## Bulk modulus among crystals that contain silicon

Goal: a bulk modulus of 201.85 GPa, within 6.00 GPa. Candidates: 9 crystals that contain silicon. Method: rigid-ion Morse in LAMMPS 22 Jul 2025, one candidate per run. Earlier calculations provide the mean nearest-neighbour distance. The table shows it for each candidate.

\begin{tabular}{lr}
\hline
candidate & mean nearest-neighbour distance (Å) \\
\hline
Si3Sn2O10 (Imm2) & 1.67 \\
SiGeO4 (Pmmm) & 1.84 \\
Sc2SiGeO7 (C2/m) & 1.74 \\
MgZnSi2GeO8 (Cm) & 1.71 \\
SiSn3O8 (R-3) & 1.92 \\
MgSiO3 (R-3) & 1.76 \\
SiSn3O8 (C2/m) & 1.92 \\
SrZnSi2O6 (C2/c) & 1.73 \\
Zr2TiSiO8 (Cmmm) & 1.90 \\
\hline
\end{tabular}

The rule for crystals that contain silicon is simple. A larger mean nearest-neighbour distance mostly comes with a higher bulk modulus. So mean nearest-neighbour distance guides the search. Si3Sn2O10 is calculated first. Its bulk modulus is 50.46 GPa. The result is below the target. We pick a crystal with a larger mean nearest-neighbour distance. This is SiGeO4, at 1.84 Å. It gives 292.61 GPa. A linear estimate from the last two results gives a mean nearest-neighbour distance of about 1.78 Å. The closest remaining candidate is MgSiO3 (1.76 Å). Its result is 189.50 GPa. Answer: none. After three runs, the wanted mean nearest-neighbour distance should fall between 1.76 Å and 1.84 Å. None of the remaining candidates has a mean nearest-neighbour distance in that interval. The nearest result was MgSiO3's, at 189.50 GPa.